# Searching crystals of space group I-4m2 for a target minimum direct gap

Among 9 crystals of space group I-4m2, we are looking for a minimum direct gap of 1.4 eV, within 0.3 eV, calculating one candidate after another with SCAN in VASP 6.6.1. For each candidate, the mean nearest-neighbour distance is known from calculations done before. The values are:

| candidate | mean nearest-neighbour distance (Å) |
|---|---|
| AlIn2P3 | 2.4605 |
| Si2SnC3 | 1.9472 |
| AlIn2As3 | 2.5503 |
| GaIn2P3 | 2.4642 |
| CsAlF4 | 1.9081 |
| Al2InAsP2 | 2.4203 |
| AlIn2Sb3 | 2.7532 |
| CsScF4 | 2.1007 |
| AlIn2N3 | 2.0357 |

For crystals of space group I-4m2, past results suggest that a smaller minimum direct gap usually comes with a larger mean nearest-neighbour distance. We pick candidates with that in mind.

1. Our first calculation, for AlIn2P3, gives 1.8 eV.
2. To bring the value down to the target, we chose a crystal with a larger mean nearest-neighbour distance, namely AlIn2As3 at 2.5503 Å. The result is 0.7 eV.
3. Drawing a straight line through the two latest results, the target should sit at a mean nearest-neighbour distance of roughly 2.4932 Å. Among those left, GaIn2P3 is nearest at 2.4642 Å. Its result is 1.2 eV.

With that, we have found the crystal we wanted, and no further candidates need checking.